**Picking one of the crystals that contain lutetium by its Grüneisen parameter**

Question: which of these 10 crystals that contain lutetium reaches a Grüneisen parameter of 1.418, within 0.020? We answer it with PBEsol in VASP, one candidate per run.

Earlier calculations provide one more number per candidate, the Debye temperature. See the table.

```
candidate	elastic Debye temperature (K)
LuAuSn (half-Heusler)	233.96
Lu3PbC (Pm-3m)	290.49
LuPtSb (half-Heusler)	250.86
LuNi2Si2 (I4/mmm)	409.95
LuNiSb (half-Heusler)	319.92
KLuS2 (R-3m)	296.33
LiLuO2 (I4_1/amd)	422.65
LuOs2Si2 (I4/mmm)	341.61
LuZrRu2 (Heusler)	337.52
LuY3Pt4Sb4 (P-43m)	267.16
```

This rule holds for crystals that contain lutetium in earlier results: if the Debye temperature is higher, the Grüneisen parameter is mostly smaller. It guides the search.

The first candidate is LiLuO2. The calculation gives 0.788. Too low. We move to a lower Debye temperature and choose KLuS2, whose Debye temperature is 296.33 K. The result is 1.336. From the last two points, a straight line suggests a Debye temperature near 277.43 K. We take LuY3Pt4Sb4, which has 267.16 K. The result is 1.815. We draw a straight line through the last two results. It points to a Debye temperature of about 291.34 K. The closest remaining crystal is Lu3PbC (290.49 K). Its result is 1.375. The target was 1.418. Based on the results and the rule behind the search, the Debye temperature of the wanted crystal should lie between 267.16 K and 290.49 K. No candidate left to try has a Debye temperature there. The nearest value came from Lu3PbC: 1.375.